### Search over biaxial strain in the (001) plane for a given density of Si3GeSn2N8 (Pm)

For Si3GeSn2N8 (Pm), we look for the biaxial strain in the (001) plane at which the density equals 4.69 g/cm³ within a tolerance of 0.01 g/cm³. The answer is found by running MACE-MPA-0 calculations in MACE 0.3.16 at several settings. Runs can be carried out at -3, -2, -1 and 0 % and at no other settings.

The first run, at -2 %, gives 4.81 g/cm³.

The value so far was too high, and since stretching a crystal usually lowers its density, the search moved to 0 %, which gave 4.69 g/cm³.

This is within the tolerance of the target, so the search ended here after two runs.